This example searches 14 crystals with the Heusler structure for a bulk modulus of 155.68 GPa, within 9.00 GPa. Using GPAW with r2SCAN, we calculate the candidates one by one. We begin with what is already known. Earlier calculations provide the mean nearest-neighbour distance for every candidate, and these values are collected here.

| candidate | mean nearest-neighbour distance (Å) |
|---|---|
| LiRu2W | 2.605 |
| MnNi2Sb | 2.612 |
| LiPd2Ge | 2.614 |
| LiInAg2 | 2.846 |
| LiIr2Si | 2.506 |
| LiGa2Ir | 2.612 |
| LiPd2Sn | 2.731 |
| CsNa2Bi | 3.555 |
| LiSc2Rh | 2.839 |
| NaLi2As | 2.777 |
| CsNa2Sb | 3.495 |
| LiGa2Ni | 2.532 |
| Li2CdGe | 2.770 |
| LiPd2Si | 2.565 |

Earlier results for crystals with the Heusler structure show that those with a larger mean nearest-neighbour distance mostly have a lower bulk modulus, and this guides the choice of candidates.

Our first choice is Li2CdGe, and its bulk modulus turns out to be 42.96 GPa. As the value falls short of the target, a crystal with a smaller mean nearest-neighbour distance is chosen next. This is LiIr2Si, at 2.506 Å, and the result is 247.85 GPa. A linear estimate from the two most recent results suggests a mean nearest-neighbour distance of roughly 2.625 Å. The closest candidate left is LiPd2Ge, at 2.614 Å, which yields 134.98 GPa. Joining the last two results with a straight line points to a mean nearest-neighbour distance near 2.594 Å. The closest remaining candidate is LiRu2W, at 2.605 Å, which yields 235.16 GPa. This is above the target. A larger mean nearest-neighbour distance should help. MnNi2Sb has a mean nearest-neighbour distance of 2.612 Å, and its result is 149.78 GPa. Since the result lies within the tolerance of the target, this is the crystal we were searching for.